Which of the 10 crystals that contain potassium has an elastic constant C11 of 143 GPa, to within 5 GPa? Calculations with PET-OMAD-S in UPET 0.3.1 answer this, taking one candidate at a time.

Earlier calculations give the following values of mean nearest-neighbour distance for the candidates.

| candidate | structure | mean nearest-neighbour distance (Å) |
|---|---|---|
| K3Bi | P6_3/mmc | 3.57 |
| KYAu10 | P6/mmm | 2.84 |
| CsKS2 | P-62m | 2.70 |
| KYAg10 | P6/mmm | 2.84 |
| KNaTe | P4/nmm | 3.24 |
| KYCu10 | P6/mmm | 2.53 |
| K2IBr | P4/mmm | 3.40 |
| K3BrCl2 | I4/mmm | 3.13 |
| KZnSb | P6_3/mmc | 2.96 |
| K4CdP2 | R-3m | 2.89 |

Among crystals that contain potassium, a larger mean nearest-neighbour distance has in earlier results mostly gone with a lower elastic constant C11. The choice of candidates follows this rule.

Run 1: K3BrCl2, 28 GPa.

The result falls short of the target. The next candidate has a smaller mean nearest-neighbour distance: CsKS2 (2.70 Å), giving 28 GPa.

The value is below the target, which calls for a smaller mean nearest-neighbour distance. KYCu10, at 2.53 Å, gives 143 GPa.

With 143 GPa, KYCu10 meets the target of 143 GPa after three runs.